**Effect of biaxial strain in the (001) plane on the volume per atom of RbCl (rock salt), with a target value in view**

At which biaxial strain in the (001) plane does the volume per atom of RbCl (rock salt) reach 34.27 Å³, within 0.20 Å³? I answer this with PET-MAD-S 1.6 calculations in UPET 0.3.1. I can run calculations only at the following settings: -3, -1.5, 0, +1.5 and +3 %.

Starting at +1.5 %, I get 37.14 Å³. Result so far: too high. It is known that stretching a crystal usually gives it more volume, which points to -1.5 %. That run gives 35.20 Å³. From a straight line through the last two points, the target lies at roughly -2.9 %. I use -3 % and get 34.24 Å³. It matches the target of 34.27 Å³ within the tolerance. Search complete.